## Locating the share of Sb replaced by As that yields the required lattice parameter a in LiAgSnSb2 (P-4m2)

At which share of Sb replaced by As does the lattice parameter a of LiAgSnSb2 (P-4m2) come to 4.61 Å, within 0.03 Å? Calculations with PBE, run in VASP 6.6.1, are used to find out. Calculations are available only at 0, 25, 75 and 100 %.

The first run, at 25 %, gives 4.67 Å.

The result exceeds the target, and a second point is needed to see which way to go. At 75 % the value is 4.52 Å. No available setting reaches 4.61 Å within the tolerance. The adjacent settings 25 % and 75 % give results on either side of it. Setting 25 % is the closer, with 4.67 Å, and a linear estimate between the two gives about 45 %.